Using r2SCAN in VASP, the biaxial strain in the (010) plane was adjusted from run to run to bring the density of Ba2ScNbO6 (Pmm2) to 5.76 g/cm³, within 0.01 g/cm³. The available settings are limited to -1.2, 0, +1.2 and +2.4 %.

The search begins at 0 %, which yields 5.96 g/cm³. The value so far is too high. Since stretching a crystal usually lowers its density, the next run used +2.4 %, which gave 5.77 g/cm³. That lies close enough to 5.76 g/cm³, and the search stops after two runs.